Calculations with PBEsol in the unnamed code were run one candidate at a time to find which of 10 zinc-doped crystals gives a maximum gap near the Fermi level of 2.257 eV within 0.100 eV. Values of change in volume per atom for all candidates, taken from previous calculations, were as follows.

```
candidate   crystal structure                      defect  change in volume (%)
BaInBO3F2               P-62c  Zn-doped, cell of 48 atoms                 2.162
Al5In3N8                   Pm  Zn-doped, cell of 32 atoms                -1.661
Al2CuAgTe4              I-42m  Zn-doped, cell of 32 atoms                -0.404
Li2AlGaO4              C222_1  Zn-doped, cell of 32 atoms                 2.533
GaAlP2                  I-42d  Zn-doped, cell of 32 atoms                -0.351
AlAgSnTe4                 I-4  Zn-doped, cell of 35 atoms                -1.261
GaAgTe2                 I-42d  Zn-doped, cell of 32 atoms                -0.553
GaAlSb2                   R3m  Zn-doped, cell of 28 atoms                -0.588
In2CdO4                spinel  Zn-doped, cell of 56 atoms                -0.909
Cs4CdAsP                  R3m  Zn-doped, cell of 28 atoms                -1.263
```

Among zinc-doped crystals, earlier data showed change in volume per atom and maximum gap near the Fermi level mostly rising together: a larger change in volume per atom usually meant a larger maximum gap near the Fermi level. Candidates were picked accordingly. The first candidate was Zn-doped Al2CuAgTe4, with a maximum gap near the Fermi level of 0.628 eV. To bring the value up, a larger change in volume per atom was needed. Zn-doped BaInBO3F2, at 2.162 %, was calculated and returned 2.858 eV. With the result too high, the search moved to a smaller change in volume per atom: Zn-doped GaAlP2 (-0.351 %), which gave 1.395 eV. Result: no crystal found. The rule used for the search, together with the results obtained, indicated a change in volume per atom between -0.351 % and 2.162 %. None of the candidates not yet tried lay within those limits. The closest was Zn-doped BaInBO3F2, at 2.858 eV. In total, three runs were made.